We look among 11 crystals that contain gallium for one whose shear modulus equals 65.23 GPa to within 2.00 GPa. Each candidate in turn receives a PET-MAD-S 1.6 calculation in UPET.

For each candidate, the volume per atom is already known from previous calculations. The table collects these values.

| candidate | structure | volume per atom (Å³) |
|---|---|---|
| Al4Ga3As6P | Cm | 22.50 |
| GaAgB4C4 | P2/m | 10.24 |
| GaBBi2 | P3m1 | 26.23 |
| Ga2InB3As2P4 | P1 | 17.24 |
| AlGa3Bi3P | Pmm2 | 28.81 |
| AlGaWO6 | P-42_1m | 9.99 |
| AlGa4Bi5 | I-4 | 32.19 |
| Al3GaSb3As | Pm | 27.66 |
| GaInTeS2 | Imm2 | 28.77 |
| SrAl2Ga2 | P-3m1 | 23.96 |
| AlGa2As3 | P3m1 | 22.85 |

The choice of the next candidate follows a trend seen in earlier results for crystals that contain gallium: a larger volume per atom mostly comes with a lower shear modulus. We begin with Al4Ga3As6P, which gives 40.97 GPa. The value lies below the target. We therefore choose Ga2InB3As2P4, with a smaller volume per atom of 17.24 Å³, and obtain 64.03 GPa. Here the result agrees with the target of 65.23 GPa, which identifies this crystal as the one sought.